## Target band gap for WS2 (R3m): a search over pressure

At which pressure does the band gap of WS2 (R3m) come to 1.72 eV, within 0.01 eV? Calculations with GFN1-xTB, run in tblite, are used to settle this. No runs can be made between the listed settings, which are 0, 1.5, 3 and 4.5 GPa.

A first calculation at 0 GPa yields 1.83 eV.
With the starting setting at the edge of what is available and its result above the target, the search can only proceed in one direction. It moves to 1.5 GPa, where the calculation returns 1.72 eV.
Since the result falls inside the tolerance, the search is complete after two runs.